# Which of the crystals of space group Cm has the wanted minimum direct gap

We look for a crystal with a minimum direct gap of 0.60 eV, allowing 0.10 eV, among 13 crystals of space group Cm. One candidate at a time is calculated with PBE in SIESTA.

Previous calculations provide the mean nearest-neighbour distance of each candidate. They are listed in the table below.

```
candidate    mean nearest-neighbour distance (Å)
Al3InO6                                    1.896
LuScIn2N4                                  2.313
AlGaCd3SnO8                                2.034
Na3Cu5O4                                   1.976
ScGa3O6                                    1.948
Sc2AlGaO6                                  1.918
In2GeSnO7                                  1.935
ZrHf2SiSe8                                 2.541
YAl2In2N5                                  2.006
Al3SbAsP                                   2.465
Zr4Se3S5                                   2.606
ScAl2GaN4                                  1.940
YScIn2N4                                   2.315
```

For crystals of space group Cm, previous results suggest a simple guide: where the mean nearest-neighbour distance is larger, the minimum direct gap is mostly smaller. The candidates are picked with this in mind.

1. For ScGa3O6, the first candidate, the calculated minimum direct gap is 2.43 eV.
2. Since the result lies above the target, we turn to a crystal with a larger mean nearest-neighbour distance. This is YScIn2N4, at 2.315 Å, and it gives 1.01 eV.
3. Joining the last two results by a straight line, the target falls at a mean nearest-neighbour distance of roughly 2.421 Å. Among those left, Al3SbAsP with 2.465 Å is nearest, and its result is 1.00 eV.
4. The value is too high. A larger mean nearest-neighbour distance should help, so ZrHf2SiSe8 (2.541 Å) is next. Its result is 0.64 eV.

This crystal meets the target of 0.60 eV, and the search stops after four runs.